For TiTaCuRu (F-43m), the pressure giving a lattice parameter a of 6.224 Å within 0.004 Å is located with MACE-MPA-0 calculations in MACE 0.3.16. Calculations can be carried out only at 0, 2, 4 and 6 GPa.

The first run, at 0 GPa, gives 6.236 Å. It is known that pressure usually shortens the lattice parameters. With the current value too high, 4 GPa was therefore chosen next, and 6.194 Å was obtained.

A linear estimate from the last two runs puts the target near 1.1 GPa. At 2 GPa, the closest setting available, 6.214 Å is obtained. The search ends without a match. The results for 0 GPa and 2 GPa, which are adjacent settings, bracket 6.224 Å, yet both fall outside the tolerance. 2 GPa comes closest, at 6.214 Å. Linear interpolation places the target at roughly 1.1 GPa.